We search for the share of Te replaced by Se at which the density of CdTe (zinc blende) reaches 5.70 g/cm³ within 0.01 g/cm³, computing each run with OFR2 in VASP 6.6.1. We restrict the calculations to the settings 0, 25, 50, 75 and 100 %, since the setup admits no others.

At 50 %, the first calculation yields 5.76 g/cm³.

Too high. A single run gives no direction, so we add a run at 75 %, which yields 5.70 g/cm³.

That meets the tolerance, so no further run is needed.